## Target volume per atom for BaTiO3 (R3m): search over strain along [0001] under uniaxial stress

The question for BaTiO3 (R3m) is which strain along [0001] under uniaxial stress gives a volume per atom of 13.282 Å³ within 0.030 Å³. Runs with PBE in SIESTA settle it. Calculations can be done at -3, -1.5, 0, +1.5 and +3 % only, which sets the resolution of the answer.

A first run at 0 % yields 13.431 Å³.

So far the result is too high. It is known that stretching a crystal usually gives it more volume. This points to -1.5 % as the next setting, which yields 13.261 Å³.

With this, the target is met and the search is complete.